### Pressure as a control on the lattice parameter b of ZrNbRu2Si2 (Pm)

We ask at which pressure the lattice parameter b of ZrNbRu2Si2 (Pm) reaches 3.7144 Å, within 0.0030 Å, and answer this with calculations using PET-OMAD-S in UPET 0.3.1. Only the settings 0, 2, 4, 6 and 8 GPa enter the calculations, so the answer must come from among them.

The first run, at 0 GPa, gives 3.7249 Å. The value so far is too high. Since pressure usually shortens the lattice parameters, the search moves to 2 GPa, which gives 3.7125 Å. This meets the target of 3.7144 Å within the tolerance, so no further runs are needed. Interpolating between the runs, we expect exactly 3.7144 Å at about 1.69 GPa.